Effective hole mass of crystals that contain arsenic: search for a target value

Which of 8 crystals that contain arsenic has an effective hole mass of 0.20 mₑ, within 0.02 mₑ? The effective hole mass is calculated with PBE+D3(BJ) in VASP 6.6.1, one candidate at a time. Earlier calculations give the band gap for every candidate, as listed below.

```
candidate         structure  band gap (eV)
LiAsO2                 P4mm          1.230
AuSbAsBr                R3m          0.436
BAs             zinc blende          1.173
SbAsS2I2             P2_1/m          0.932
SiGe5AsP5                Cm          0.353
Sc4Sb3AsTe4Se8          R3m          0.419
AlGa2B3As3N3          P-62m          0.536
Sb2AsPS6                 Cm          1.210
```

For crystals that contain arsenic, earlier results link the band gap to the effective hole mass: where the band gap is larger, the effective hole mass is mostly larger. The choice of candidates follows this. SbAsS2I2 comes first and gives an effective hole mass of 0.52 mₑ. Too high, so the search moves to a smaller band gap. AlGa2B3As3N3, with 0.536 eV, gives 0.19 mₑ. The search ends with this crystal, which meets the target of 0.20 mₑ after two runs.